## Search over share of V replaced by Ta for a target longitudinal speed of sound of V (bcc)

The task is to find the share of V replaced by Ta at which the longitudinal speed of sound of V (bcc) reaches 4.318 km/s, within 0.040 km/s. This is determined by calculations with PBEsol in VASP. Only the settings 25, 50, 75 and 100 % can be run.

The search starts at 100 %, with a result of 4.207 km/s.

Because the first run was made at an end setting and gave a value below the target, the search can continue on one side only. The next run uses 50 % and gives 4.634 km/s.

The target is bracketed by 50 % and 100 %. A run at 75 %, which lies between the two, gives 4.323 km/s.

The deviation from the target is within the tolerance, which ends the search.